For InN (zinc blende), the goal is an electron affinity of 4.818 eV within 0.020 eV, and the thickness of a film with (110) faces that gives it is sought through PBE calculations in Quantum ESPRESSO 7.5. Only the settings 5.4, 8.9, 12.5 and 16.1 Å were available for the runs.

The search begins at 8.9 Å, with a result of 4.735 eV. A second run at 16.1 Å is needed, because the value is too low and one point alone does not show the direction. It gives 4.886 eV. Between 8.9 Å and 16.1 Å the value crosses the target. The next run, at 12.5 Å, gives 4.831 eV. Here the target of 4.818 eV is met within the tolerance, after three runs in total.